We look for a crystal with a band gap of 4.644 eV, within 0.200 eV, among 14 crystals that contain scandium. Each candidate is calculated separately with PBE, using CP2K.

Previous calculations supply the mean nearest-neighbour distance of all candidates, as shown in the table below.

```
candidate  structure  mean nearest-neighbour distance (Å)
ScTaSn2O6       Pmm2                                 2.01
Sc2SiGeO7         Cm                                 1.76
Sc3AlN4        P-6m2                                 2.11
ScB2N3          P3m1                                 1.64
LaScB2O6         R-3                                 1.57
Sc2BiF9         Cmmm                                 2.06
La2YScO6          Pm                                 2.16
ScAlBi2         R-3m                                 3.00
YScAl2N4        Pmm2                                 2.11
Sc4Te2Se        R-3m                                 2.85
Sc2CdSnO6      P-6m2                                 2.07
ScAl6InN8       R-3m                                 2.09
Sc3AlN4         C2/m                                 2.18
ScBiO3          P3m1                                 2.22
```

Earlier results for crystals that contain scandium show that those with a larger mean nearest-neighbour distance mostly have a smaller band gap. This trend guides the choice of the next candidate.

The first candidate is La2YScO6, and its band gap comes out as 3.462 eV.

To raise the value toward the target, we move to a smaller mean nearest-neighbour distance with ScTaSn2O6, whose mean nearest-neighbour distance is 2.01 Å. Its result is 1.739 eV.

The result for ScTaSn2O6 moved away from the target, contrary to the rule of thumb, so the mean nearest-neighbour distance is evidently not all that counts. The search continues. As the result falls short of the target, we turn to a crystal with a smaller mean nearest-neighbour distance, namely LaScB2O6 (1.57 Å), which yields 4.617 eV.

That value is close enough to the target of 4.644 eV, so this crystal is the one sought.